Finding the biaxial strain in the (001) plane that gives NbWAsP3 (Cm) a chosen density of states near the Fermi level

For NbWAsP3 (Cm), we search for the biaxial strain in the (001) plane that gives a density of states near the Fermi level of 0.37 states/eV per atom within 0.01 states/eV per atom. The calculations use PBEsol in GPAW 26.7.0. The available settings are -1.2, 0, +1.2 and +2.4 %, and no others.

A first calculation at +1.2 % gives 0.44 states/eV per atom.

The result exceeds the target, but one run alone does not indicate the direction. A second run at −1.2 % gives 0.37 states/eV per atom. The result meets the target within the tolerance, and the search stops after two runs.